**The mean nearest-neighbour distance of BaSn2PbO6 (Amm2) as a function of biaxial strain in the (001) plane**

The aim was to find the biaxial strain in the (001) plane at which BaSn2PbO6 (Amm2) has a mean nearest-neighbour distance of 2.1913 Å, to within 0.0010 Å, using rev-vdW-DF2 calculations in VASP. The available runs are restricted to -1.6, -0.8, 0, +0.8 and +1.6 %, and intermediate settings were not computed.

A first calculation at 0 % yields 2.1809 Å. It is known that stretching a crystal usually moves its atoms apart. As the value so far is too low, the search turned to +1.6 %, where the result was 2.1910 Å. With this the target of 2.1913 Å is met within the tolerance, and the search is complete.